Picking a crystal from the crystals of space group Cm by its formation energy

Question for this entry: which of the 16 crystals of space group Cm reaches a formation energy of −0.39 eV/atom (within 0.07 eV/atom)? Each candidate gets its own PBEsol calculation in VASP 6.6.1.

Earlier calculations give the following volumes per atom for the candidates:

```
candidate	volume per atom (Å³)
Rb2KNaS6	26.271
Ca2Si2As3Br3	26.817
Ga4P3F3	16.964
Ge9Sn	24.230
Na3AuH4O4	10.205
NbPdW2Si5	14.099
MgCdCuO3	12.913
NaLiMn3Te4	27.670
SiGe7	22.347
LaLu3Y2O9	13.546
In12BiSb4AsP6	29.520
In3AsPN	22.589
TaNbS5	24.709
Ga5As3P2	21.588
LaY3Pt4Bi4	25.115
Hf2Ti2NbN5	10.436
```

Among crystals of space group Cm, a larger volume per atom has mostly gone with a higher formation energy in earlier results, so I let that guide the choice. Starting with In3AsPN, I get a formation energy of 0.02 eV/atom. To bring the value down I chose Ga5As3P2, whose volume per atom of 21.588 Å³ is smaller. Its result is −0.35 eV/atom. Good enough: this crystal meets the target, and it took two runs.